### A wanted defect formation energy among point defects in crystals that contain gallium: search notes

Question: which of the 12 point defects in crystals that contain gallium has a defect formation energy of 6.16 eV, within 0.30 eV? I calculate the defect formation energy with PBEsol in Quantum ESPRESSO, one candidate at a time.

For each candidate the outward shift of the neighbours is already known from earlier calculations, as follows.

| candidate | crystal structure | defect | mean outward shift of neighbours (Å) |
|---|---|---|---|
| MgAlGaO4 | Imma | O vacancy (next to 2 Al, 1 Ga and 1 Mg), cell of 27 atoms | -0.05 |
| GaIn2As3 | I-4m2 | Ga-on-In antisite, cell of 30 atoms | -0.14 |
| AlGaInP3 | Imm2 | P vacancy (next to 2 Al and 2 Ga), cell of 29 atoms | -0.20 |
| InGaZnO4 | R3m | In vacancy, cell of 27 atoms | 0.20 |
| Al3Ga2P5 | Imm2 | Ga-on-Al antisite (site 2 of 2), cell of 30 atoms | 0.00 |
| GaInN2 | P3m1 | In vacancy (site 2 of 2), cell of 31 atoms | 0.11 |
| Al2GaN3 | P-3m1 | N vacancy (next to 3 Al and 3 Ga), cell of 23 atoms | -0.02 |
| GaBP2 | P3m1 | B-on-Ga antisite (site 1 of 2), cell of 32 atoms | -0.24 |
| GaCuO2 | P6_3/mmc | Ga-on-Cu antisite, cell of 32 atoms | 0.09 |
| GaInO3 | R-3 | Ga-on-In antisite, cell of 40 atoms | -0.11 |
| MnGa | P4/mmm | Ga-on-Mn antisite, cell of 32 atoms | 0.02 |
| MnGaCo2 | Heusler | Co vacancy, cell of 31 atoms | -0.09 |

Earlier results for point defects in crystals that contain gallium show that those with a larger outward shift of the neighbours mostly have a higher defect formation energy. I use this to choose the next candidate.

First candidate: the Ga-on-Cu antisite in GaCuO2. Its defect formation energy comes out as 0.16 eV.

Too low, so next a crystal with a larger outward shift of the neighbours: the In vacancy in InGaZnO4, at 0.20 Å. It gives 8.74 eV.

Too high. I switch to a smaller outward shift of the neighbours, choosing the In vacancy in GaInN2 at 0.11 Å: 5.99 eV.

This is the crystal sought. Search finished after three runs.